# Finding the biaxial strain in the (001) plane that gives AlGa6InN8 (P-42m) its wanted strain normal to the plane

At which biaxial strain in the (001) plane does the strain normal to the plane of AlGa6InN8 (P-42m) reach 2.34 %, within 0.30 %? Calculations with PBE in Quantum ESPRESSO 7.5 answer this. The available runs use -2.4, -1.2, +1.2 and +2.4 %, and nothing lies in between.

Starting at +1.2 %, we find -1.33 %.

The current result is too low. Since a crystal that is stretched in a plane usually gets thinner across it, the next run moves to -2.4 %, which gives 2.53 %.

The search ends here, since the result matches 2.34 % within the tolerance.